Searching crystals that contain aluminium for a wanted minimum optical phonon frequency

Using PBEsol in GPAW, we calculate the minimum optical phonon frequency of 9 crystals that contain aluminium one by one until we find a minimum optical phonon frequency of 92.6 cm⁻¹ within 3.0 cm⁻¹. Previous calculations have already given the volume per atom of all candidates, summarised below.

<table>
<tr><th>candidate</th><th>volume per atom (Å³)</th></tr>
<tr><td>TiAlCuAg (P4mm)</td><td>14.77</td></tr>
<tr><td>AlFe3 (Fm-3m)</td><td>11.49</td></tr>
<tr><td>TiAl2Rh (P3m1)</td><td>15.24</td></tr>
<tr><td>CaAl2S4 (spinel)</td><td>20.75</td></tr>
<tr><td>AlAu2Sn (P-6m2)</td><td>20.36</td></tr>
<tr><td>AlGaIn2As4 (Pmm2)</td><td>25.38</td></tr>
<tr><td>AlInCO (P3m1)</td><td>13.67</td></tr>
<tr><td>Al2GaSb2As (Imm2)</td><td>26.87</td></tr>
<tr><td>Al4Sb2AsP (P3m1)</td><td>25.24</td></tr>
</table>

For crystals that contain aluminium, earlier results suggest a simple rule: a larger volume per atom usually means a lower minimum optical phonon frequency. We let this rule steer the search.

1. The first calculation, for TiAlCuAg, gives 119.2 cm⁻¹.
2. The value exceeds the target. Next is AlAu2Sn, with a larger volume per atom, namely 20.36 Å³. The calculation gives 46.6 cm⁻¹.
3. From the last two results, a linear estimate gives a volume per atom of about 16.82 Å³. Among the crystals not yet calculated, TiAl2Rh is closest with 15.24 Å³. Its result is 93.2 cm⁻¹.

That makes it the crystal we set out to find.